Finding the biaxial strain in the (001) plane at which ZrNbCrN3 (I4mm) reaches a given volume per atom

Calculations with PBE in the unnamed code are used to find the biaxial strain in the (001) plane that brings the volume per atom of ZrNbCrN3 (I4mm) to 10.783 Å³, within 0.010 Å³. Calculations are available only at the following settings: -1, -0.5, 0, +0.5 and +1 %.

The first run, at 0 %, gives 10.856 Å³.

The value so far is too high. Since stretching a crystal usually gives it more volume, the next run uses −1 %, which gives 10.720 Å³.

A straight line through the last two runs reaches the target at about −0.54 %. The nearest available setting, −0.5 %, gives 10.788 Å³.

The result meets the target of 10.783 Å³ within the tolerance, so no further run is needed. The search took three runs.